We determine the biaxial strain in the (110) plane at which the density of BaSrHfTiO6 (I-4) reaches 7.06 g/cm³ within 0.02 g/cm³, using PET-MAD-S 1.6 calculations in UPET. Within this study, simulations are restricted to -2, -1, 0, +1 and +2 %.

At 0 %, the initial calculation yields 6.86 g/cm³. Physical reasoning sets the next step: stretching a crystal usually lowers its density. As the value is too low, the search continues at −2 % and obtains 7.06 g/cm³. Since this matches the target of 7.06 g/cm³ within the tolerance, no further runs are needed.